Using CP2K 2026.2 with PBE, we determined which biaxial strain in its plane brings the mean nearest-neighbour distance of TaTeS (single layer) to 2.6030 Å, allowing a deviation of 0.0010 Å. Runs are available at 0, +1, +2 and +4 % and at no other settings.

We began at 0 %, which yields 2.5899 Å.

The value obtained so far is too low. Since stretching a crystal usually moves its atoms apart, the next run was made at +2 %, which gives 2.6032 Å.

With the target of 2.6030 Å now matched within the tolerance, the search ends after two runs.